### Search among crystals that contain calcium for a target elastic constant C13

Which of 13 crystals that contain calcium has an elastic constant C13 of 48.22 GPa, within 3.00 GPa? To answer this, I calculated the elastic constant C13 of one candidate after another with PBEsol in the unnamed plane-wave code. Each candidate's mean nearest-neighbour distance was already available from earlier calculations. I list them here.

| candidate | structure | mean nearest-neighbour distance (Å) |
|---|---|---|
| CaWS4 | I4_1/a | 2.32 |
| SrCaSn2O6 | P4/mmm | 2.18 |
| SrCaO2 | P-3m1 | 2.46 |
| SrCaCu2P2 | P-3m1 | 2.57 |
| CaZrAl2O6 | P4/mmm | 1.97 |
| Sr4CaO5 | I4/m | 2.47 |
| CaIn2Te4 | I-4 | 2.84 |
| CaInAsSe | R3m | 2.69 |
| SrCaTa2O6 | P4/mmm | 2.16 |
| Ca2LaRuO6 | R-3 | 2.07 |
| CaTi2PbO6 | P4mm | 1.99 |
| CaMg2As2 | P-3m1 | 2.72 |
| Ca3BPO3 | P6_3/mmc | 1.95 |

Among crystals that contain calcium, a larger mean nearest-neighbour distance has mostly gone with a lower elastic constant C13 in earlier results, and I chose candidates accordingly. The first candidate is CaInAsSe, whose elastic constant C13 comes out as 28.96 GPa. The value is below the target. Moving to a smaller mean nearest-neighbour distance, I calculated Sr4CaO5, whose mean nearest-neighbour distance is 2.47 Å, and found 50.31 GPa. That is within the tolerance of the target, and I stopped the search at this crystal.